Which of 12 crystals of space group P-4m2 has a maximum zone-centre phonon frequency without LO shift of 628.95 cm⁻¹, within 20.00 cm⁻¹? The maximum zone-centre phonon frequency without LO shift is calculated for one candidate at a time with MACE-MPA-0 in MACE 0.3.16.

For each candidate, the mean nearest-neighbour distance is already known from earlier calculations:

```
candidate    mean nearest-neighbour distance (Å)
Zr2Mn3Fe3N2                                 2.10
HfNb2SnO8                                   2.08
AlGaBi2                                     2.77
CdHgTeS                                     2.69
TaSi3Ge4                                    2.42
TiFe2Co2Ni7                                 2.49
HfTaO4                                      2.05
HfNbO4                                      2.06
NbFeCo3Cu3                                  2.54
GaInP2                                      2.47
NbAlO4                                      1.91
ScZnAlC2                                    2.23
```

The choice is guided by a trend seen in earlier results for crystals of space group P-4m2: those with a larger mean nearest-neighbour distance mostly show a lower maximum zone-centre phonon frequency without LO shift.

The calculation for HfNbO4, the first candidate, gives 602.98 cm⁻¹. Too low, so HfTaO4 is tried next, with a smaller mean nearest-neighbour distance of 2.05 Å. Its result is 621.69 cm⁻¹. That matches the target of 628.95 cm⁻¹, and the search stops with this crystal.